### Which pressure gives ZrIr2MoSi2 (Pmc2_1) the required volume per atom

PBE calculations in SIESTA locate the pressure that gives ZrIr2MoSi2 (Pmc2_1) a volume per atom of 15.055 Å³, within 0.020 Å³. The available runs cover 0, 2, 4 and 8 GPa and no settings in between.

The search begins at 0 GPa, which gives 15.318 Å³. The current result is too high, and pressure lowers the volume per atom. The search therefore tries 4 GPa next and obtains 15.061 Å³. The result lies within the tolerance, which ends the search after two runs.